Among 14 films with (110) faces that contain copper, which has a work function of 4.86 eV? We accept a deviation of 0.03 eV. The work function comes from PBE calculations in VASP 6.6.1, one candidate at a time.

From earlier calculations, the candidates have these mean nearest-neighbour distances:

| candidate | crystal structure | film | mean nearest-neighbour distance (Å) |
|---|---|---|---|
| AlCoCu(110) | half-Heusler | 9.8 Å | 2.37 |
| ScInCu2(110) | Heusler | 4.5 Å | 2.74 |
| CuSe2(110) | Pnnm | 7.9 Å | 2.40 |
| AlNiCu(110) | half-Heusler | 5.9 Å | 2.37 |
| Zn2CuAg(110) | P4/mmm | 6.4 Å | 2.60 |
| Ni2CuPt(110) | – | 8 Å, Cu at the surface | 2.51 |
| CoNi2Cu(110) | P4mm | 7.1 Å | 2.43 |
| AlInCu(110) | half-Heusler | 4.3 Å | 2.60 |
| ZnCuSn(110) | Fmmm | 9.1 Å | 2.59 |
| NiCu(110) | P4/mmm | 3.5 Å | 2.43 |
| NiCu3(110) | Pmmm | 8.3 Å | 2.50 |
| CoNiCu(110) | I4mm | 5.3 Å | 2.45 |
| Gd2YCu3(110) | – | 7 Å, Gd at the surface | 2.93 |
| CuSn4(110) | Ccce | 5.7 Å | 2.71 |

For films with (110) faces that contain copper, earlier results show that a larger mean nearest-neighbour distance mostly goes with a smaller work function. This guides the choice. We start with CuSe2(110), which gives 5.11 eV. We need to come down, so we choose NiCu3(110), whose mean nearest-neighbour distance is larger, at 2.50 Å. This gives 4.85 eV. This is the crystal we looked for.